This search goes through 9 crystals of two elements looking for a Fermi velocity of 3.06 ×10⁵ m/s, within 0.10 ×10⁵ m/s. We run revPBE in PySCF on one candidate at a time. The crystal structures were relaxed beforehand with r2SCAN.

Each candidate's mean atomic mass is known in advance, and the list is below.

```
candidate         mean atomic mass (u)
CdTe (rock salt)                 120.0
CoO (rock salt)                   37.5
FeO (rock salt)                   35.9
NbRh (NiAs type)                  97.9
NbPt (NiAs type)                 144.0
V2O (C222)                        39.3
V2Cl (C222)                       45.8
V2H (C222)                        34.3
TaSi2 (I4/mmm)                    79.0
```

Among crystals of two elements, a higher mean atomic mass has mostly gone with a higher Fermi velocity in earlier results, so that is our guide here.

Starting with NbPt, we get a Fermi velocity of 3.52 ×10⁵ m/s. The value is too high, so we went for CdTe, which has a lower mean atomic mass of 120.0 u. It gives 5.38 ×10⁵ m/s. The rule of thumb did not hold for CdTe, whose result is further from the target. Other factors besides the mean atomic mass play a part, so we keep going. To bring the value down to the target, we chose a crystal with a lower mean atomic mass, namely TaSi2 at 79.0 u. The result is 7.71 ×10⁵ m/s. Contrary to the rule of thumb, TaSi2 took us further from the target. Clearly the mean atomic mass doesn't decide everything, and the search goes on. To bring the value down to the target, we chose a crystal with a lower mean atomic mass, namely FeO at 35.9 u. The result is 3.13 ×10⁵ m/s. This crystal meets the target of 3.06 ×10⁵ m/s, which completes the search.